**Matching a wanted band gap among crystals that contain barium**

There are 14 crystals that contain barium to choose from. We want one with a band gap of 2.774 eV, give or take 0.100 eV. Each candidate is calculated in turn with PBE in Quantum ESPRESSO. Earlier calculations supply one number per candidate: its formation energy. The table gives these numbers.

```
candidate                  formation energy (eV/atom)
Ba2MnCoO6 (P4/mmm)                             −1.874
BaSn2PbO6 (I-42m)                              −1.725
Ba2NbAlO6 (Fm-3m)                              −2.921
Ba6HfTiO10 (I-42m)                             −2.880
BaSrAl7Ga (Cm)                                 −0.282
Ba3Nb2PbO9 (P6_3/mmc)                          −2.631
BaBrCl (P4/nmm)                                −2.465
Ba2SnPbO6 (I4/m)                               −1.869
BaHf2PbO6 (I-42m)                              −2.957
BaSb2 (P6/mmm)                                 −0.657
Ba2ZnBiSb (Ima2)                               −0.825
BaNbO3 (cubic perovskite)                      −2.841
Ba4TaGaO8 (C2/m)                               −2.685
BaCo2As2 (I4/mmm)                              −0.578
```

Earlier results give a useful hint, at least for crystals that contain barium. The formation energies and band gaps mostly move in opposite directions. So a candidate with a higher formation energy likely has a smaller band gap.

For BaHf2PbO6, the first candidate, the band gap is 3.377 eV. Too high. Ba4TaGaO8 has a higher formation energy, namely −2.685 eV/atom, so it comes next. It gives 3.171 eV. Draw a straight line through the last two points. It reaches the target at a formation energy of roughly −2.161 eV/atom. Ba2MnCoO6, at −1.874 eV/atom, is the closest match left. It gives 0.000 eV. A linear estimate points to a formation energy near −2.583 eV/atom. The nearest remaining candidate is Ba3Nb2PbO9, with −2.631 eV/atom. Its result is 2.835 eV. That is close enough to 2.774 eV. The search among the crystals ends here.